# The formation energy of crystals of space group C2/m and the selection of a candidate

The question was which of 11 crystals of space group C2/m had a formation energy of −2.4671 eV/atom, within 0.1000 eV/atom. The formation energy was calculated with revTPSS in VASP, one candidate at a time. Earlier calculations had already given the mean nearest-neighbour distance for every candidate. These values are collected below.

| candidate | mean nearest-neighbour distance (Å) |
|---|---|
| ZrSi3O8 | 1.813 |
| Pb4TeSeS2 | 3.024 |
| Si3SnO8 | 1.811 |
| Ti2SiGe | 2.623 |
| GeSn | 2.737 |
| InSn | 3.288 |
| Si3GeO8 | 1.785 |
| TiSi3O8 | 1.795 |
| BaBiO3 | 2.276 |
| Si3CO8 | 1.662 |
| SrCaMg4Sb4 | 2.948 |

The selection was guided by earlier results for crystals of space group C2/m, in which the formation energy was mostly higher where the mean nearest-neighbour distance was larger.

The first candidate was BaBiO3, whose formation energy came out at −1.9136 eV/atom. The value lay above the target. The next candidate therefore had a smaller mean nearest-neighbour distance: Si3SnO8, with 1.811 Å, which gave −2.4217 eV/atom. It was thus the crystal that had been looked for, with a result matching the target of −2.4671 eV/atom.